# Adjusting the pressure to obtain a given density in YNbN3 (R3c)

This section describes how I searched for the pressure at which the density of YNbN3 (R3c) equals 5.97 g/cm³ within 0.02 g/cm³, with calculations at the PBEsol level in the unnamed code. Only -1, 0, 0.3, 0.7, 1.5, 3, 5, 7.5 and 10 GPa can be used as settings.

The first run, at 0 GPa, gives 5.88 g/cm³. I found the value to be too low. As pressure raises the density, the next setting to try was 1.5 GPa, and it gave 5.93 g/cm³. A linear estimate from the last two points gives about 2.70 GPa, so I chose the nearest available setting, 3 GPa. This yields 5.98 g/cm³. This is within the tolerance of the target, so I stopped the search here.